## Target mean nearest-neighbour distance of FeSbO2F2 (C2/c) and the corresponding pressure

The task is to find the pressure at which the mean nearest-neighbour distance of FeSbO2F2 (C2/c) reaches 1.966 Å, to within 0.002 Å. Calculations with PET-OMat-S in UPET 0.3.1 are used to answer it. For this study, calculations are possible at 0, 2, 4, 6 and 8 GPa and at no other setting.

Starting at 0 GPa, the value obtained is 1.991 Å. The value so far is too high. Since pressure usually brings the atoms closer together, the next setting is 2 GPa, on the side this indicates. It gives 1.982 Å. A straight line through the last two runs suggests 5.6 GPa. The nearest setting that can be used is 6 GPa, giving 1.967 Å. That is close enough to the target, and the search stops at this point.